## Setting strain along [0001] under uniaxial stress to reach a chosen mean nearest-neighbour distance in AlCuO2 (R-3m)

The aim is to find the strain along [0001] under uniaxial stress at which AlCuO2 (R-3m) attains a mean nearest-neighbour distance of 1.8955 Å (tolerance 0.0030 Å). Calculations with PBEsol in VASP are used to answer this. Only the settings -2, -1, 0, +1 and +2 % are accessible to the calculations.

The search begins at 0 %, which gives 1.8687 Å.

At this stage the result is too low. It is known that stretching a crystal usually moves its atoms apart. The search therefore moves to +2 %, where the value is 1.8951 Å.

With 1.8951 Å at +2 %, the requirement is satisfied. In all, two runs were made.